# Adjusting the mean nearest-neighbour distance of ZrTiPb2O6 (Amm2) by varying the thickness of a film with (010) faces

Target: a mean nearest-neighbour distance of 2.0274 Å for ZrTiPb2O6 (Amm2), within 0.0010 Å, reached by adjusting the thickness of a film with (010) faces. Method: PBE, in Quantum ESPRESSO. The possible settings for a run are limited to 4, 8, 12 and 16.1 Å, so the answer has to be found among these values.

The first run, at 16.1 Å, gives 2.0305 Å. The value obtained at the extreme setting used first is too high. This leaves only the settings on one side to be examined, beginning with 8 Å, for which the calculation gives 2.0236 Å.

The target is enclosed by the runs at 8 Å and 16.1 Å. A run at 12 Å, inside that range, gives 2.0279 Å. This value satisfies the tolerance, so the protocol stops at this point.